Here it is shown how one of 13 crystals of space group P-3m1 can be found with a band gap within 0.07 eV of 0.83 eV. Each calculation is made with PBEsol+D3(BJ) in GPAW 26.7.0 and covers a single candidate. Before the search is started, the known values of mean nearest-neighbour distance for the candidates are listed, taken from earlier calculations.

```
candidate  mean nearest-neighbour distance (Å)
Ga2SeS                                  2.3924
CaMg2Bi2                                2.9423
Ag2AuSn                                 2.8429
Ga3Cu2                                  2.4393
BS                                      1.8120
BaSr2Hg3                                3.3427
La2O3                                   2.4068
Mg3As2                                  2.6324
Mg3P2                                   2.5504
InAg2Au                                 2.8420
Ag2AuSb                                 2.8277
BaCa2Sb2                                3.1677
BaMg2Sb2                                2.9613
```

Earlier results for crystals of space group P-3m1 show that those with a larger mean nearest-neighbour distance mostly have a smaller band gap. This is used to guide the choice of the next candidate. The calculation is first made for InAg2Au, giving 0.00 eV. A smaller mean nearest-neighbour distance should bring the value up, so Mg3P2 is chosen, with 2.5504 Å. Its result is 1.05 eV. The next candidate is chosen with a straight line through the last two results, which meets the target at a mean nearest-neighbour distance of about 2.6115 Å. This is closest to Mg3As2 (2.6324 Å), which gives 0.83 eV. This crystal is therefore the one that was looked for, and the search is complete.